**Si7Sn (Pm): tuning the density through the biaxial strain in the (001) plane**

For Si7Sn (Pm), the density depends on the biaxial strain in the (001) plane. The aim is a density of 2.987 g/cm³, within 0.004 g/cm³. We calculate it with PBEsol in GPAW. The choice of setting is limited. A run can be made at -1, -0.5, 0, +0.5 and +1 % only.

A first calculation at 0 % yields 3.031 g/cm³.

The current value is too high. We recall that stretching a crystal usually lowers its density. This points to +0.5 % as the next setting, and the calculation gives 3.010 g/cm³.

A straight line through the last two runs reaches the target at about +1.05 %. The nearest available setting is +1 %. It gives 2.989 g/cm³.

This is within the tolerance. No further run is needed.